## Determination of the pressure at which CdHgTeS (R3m) attains a target lattice parameter c

The pressure at which the lattice parameter c of CdHgTeS (R3m) reaches 21.0816 Å, within 0.0090 Å, was sought by calculations at the Stillinger-Weber level with LAMMPS 22 Jul 2025. No runs can be carried out except at 0, 0.5, 1 and 1.5 GPa.

Initially, 1 GPa was used, and 21.1372 Å was obtained. So far the result is too high. It is known that pressure usually shortens the lattice parameters. Accordingly, 1.5 GPa is chosen as the next setting, and 21.0776 Å is obtained. The tolerance is met, and the search is concluded with two runs in total. An exact value of 21.0816 Å would, by interpolation between the runs, correspond to about 1.466 GPa.